The search covers 13 crystals of space group R3m that contain sulfur. The target is a minimum direct gap of 1.29 eV with a tolerance of 0.07 eV, and each candidate is calculated singly with PBE in Quantum ESPRESSO 7.5. Previous calculations have determined the formation energy of all candidates. The table gives these results.

| candidate | formation energy (eV/atom) |
|---|---|
| Zn3Cd5SeS7 | -0.675 |
| ZnPbS2 | -0.545 |
| Al2CS | -0.479 |
| Zn5Te2Se2S | -0.582 |
| Mg4CdS5 | -1.269 |
| Mg2Cd3S5 | -0.953 |
| MgZn4SeS4 | -0.878 |
| Zn3Cd2S5 | -0.717 |
| Zn5Te2S3 | -0.615 |
| BaMgTeS | -1.402 |
| Cd7Se2S5 | -0.630 |
| Mg5SeS4 | -1.388 |
| Cd5Se4S | -0.634 |

Among crystals of space group R3m that contain sulfur, a higher formation energy mostly goes with a smaller value of the minimum direct gap, according to earlier results. The search uses this relation.

The search starts with Zn5Te2S3, which gives 0.25 eV. Too low a value calls for a lower formation energy. The candidate Mg2Cd3S5, with -0.953 eV/atom, is calculated next and gives 1.58 eV. A straight line through the last two results puts the target at a formation energy of about -0.879 eV/atom. Of the remaining candidates, MgZn4SeS4 comes nearest, with -0.878 eV/atom. It gives 1.71 eV. For MgZn4SeS4, the value moved the wrong way. The formation energy alone does not determine the result. Further candidates are examined. Since the result is too high, a candidate with a higher formation energy is chosen. Zn3Cd5SeS7 has a formation energy of -0.675 eV/atom and gives 1.04 eV. A linear estimate based on the two most recent results suggests a formation energy of about -0.751 eV/atom. The nearest remaining crystal is Zn3Cd2S5, whose formation energy is -0.717 eV/atom. It gives 1.28 eV. This crystal meets the target of 1.29 eV within the tolerance. Five runs were needed in total.